For SnO2 (I4_1/amd), the share of Sn replaced by Ti giving a Young's modulus of 141 GPa (within 2 GPa) is determined by MACE-MPA-0 calculations in MACE 0.3.16. The available settings are limited to 0, 25, 75 and 100 %.

A first run at 100 % gives 151 GPa.

With the value of the first run too high at the extreme setting, the search can proceed in one direction only. It continues with 25 %, giving 134 GPa.

The last two runs, joined by a straight line, point to about 56 %. The nearest setting, 75 %, gives 141 GPa.

With the target of 141 GPa met within tolerance, no further run is needed. The search took three runs.